# Determination of the biaxial strain in the (100) plane giving a set density for Sr2TiNbO6 (P4/mmm)

Task: find the biaxial strain in the (100) plane at which Sr2TiNbO6 (P4/mmm) has a density of 5.407 g/cm³ (tolerance 0.008 g/cm³). Method: PBEsol, in Quantum ESPRESSO. The admissible settings are 0, +0.8, +1.6 and +2.4 %, and no others.

At 0 %, the first run gives 5.513 g/cm³. Result so far: too high. Known relation: stretching a crystal usually lowers its density. Next setting accordingly: +0.8 %. Value: 5.458 g/cm³. By a straight line through the last two points, the target lies at about +1.54 %. Next run at +1.6 %, the nearest possible setting, gives 5.404 g/cm³. This is within the tolerance, and the search ends.